Out of 12 crystals of space group P-6m2, the goal is one with a density of 10.1 g/cm³, within 0.3 g/cm³. Candidates are calculated one after another with PBE in VASP. For each candidate the mean atomic mass is already available:

| candidate | mean atomic mass (u) |
|---|---|
| Co3Ag5Ru2 | 91.8 |
| Co2NiSiGe | 55.5 |
| La2ZrS2N2 | 65.9 |
| NbReB4 | 53.7 |
| Mn2AsCl | 55.1 |
| RhRu3 | 101.5 |
| SnSiO4 | 35.1 |
| TiGeO4 | 30.7 |
| Co3Ni2Cu3 | 60.6 |
| KSnAsCl2 | 60.7 |
| Be3GaBi2P | 78.0 |
| BaCaMn2O6 | 38.3 |

Earlier results for crystals of space group P-6m2 show that those with a higher mean atomic mass mostly have a higher density. That is a useful guide when choosing the next candidate.

Starting with Co3Ni2Cu3, the result is 8.2 g/cm³. We are below the target, so I chose Be3GaBi2P, which has a higher mean atomic mass (78.0 u). The calculation gives 6.3 g/cm³. Contrary to the rule of thumb, Be3GaBi2P ends up further from the target, so other things besides the mean atomic mass matter. We are below the target, so I chose RhRu3, which has a higher mean atomic mass (101.5 u). The calculation gives 12.2 g/cm³. The linear estimate through the last two runs is a mean atomic mass near 93.1 u. The best match left is Co3Ag5Ru2, with 91.8 u, giving 10.3 g/cm³. The answer is Co3Ag5Ru2, with 10.3 g/cm³, found after four runs.